**Screening crystals of space group I-4m2 that contain carbon for a given elastic constant C33**

Which of 12 crystals of space group I-4m2 that contain carbon has an elastic constant C33 of 62 GPa, within 10 GPa? To answer this, the elastic constant C33 is computed with PET-OMat-S, using UPET 0.3.1, for one candidate at a time. The table below lists the volume per atom of each candidate, taken from earlier calculations.

```
candidate	volume per atom (Å³)
Ge4C	18.5
Ta2Ge2SnC	21.9
Si6SnC7	11.2
Ge2Pb3C	28.3
TaMnC	12.4
ZrSi6C7	11.3
Si2PbC3	12.8
VMnC	10.5
VMoC	12.0
NbMnC	12.6
Si4Ge2SnC3	15.6
GeSn3C2	20.4
```

Earlier results for crystals of space group I-4m2 that contain carbon indicate that the volume per atom and the elastic constant C33 mostly move in opposite directions. Candidates with a larger volume per atom are therefore expected to have a lower elastic constant C33.

The first candidate is Ge4C, whose elastic constant C33 comes out as 134 GPa. This is too high, so the next candidate should have a larger volume per atom: Ta2Ge2SnC, with 21.9 Å³. It gives 109 GPa. A straight line through the last two results places the target at a volume per atom of about 28.3 Å³. Of the remaining candidates, Ge2Pb3C comes nearest, with 28.3 Å³, and it gives 61 GPa. This is close enough to the target of 62 GPa, and the search among the crystals ends here.